### Searching over the strain along [001] under uniaxial stress to reach a target uniaxial stress for Y4Sc3InN8 (P2/m)

Our goal was a uniaxial stress of 3.28 GPa, within 0.70 GPa, for Y4Sc3InN8 (P2/m). The question was which strain along [001] under uniaxial stress gave this, and we found out by calculation with PBEsol in VASP. We restricted ourselves to -2, -1, +1 and +2 %, because no calculations could be carried out at any other setting.

We began with a run at -1 %, which gave -3.27 GPa. We were too low at this stage. Since more stretching needs more tensile stress, we moved to +2 %, on the side that should correct this. That run gave 6.50 GPa. A straight line through the last two runs reached the target at about +1.0 %. The nearest setting available was +1 %, which gave 3.26 GPa. Since this was close enough to the target of 3.28 GPa, no further runs were needed.

The table below lists all the runs described above, in the order in which they were made.

```
strain (%),uniaxial stress (GPa)
-1,-3.27
2,6.50
1,3.26
```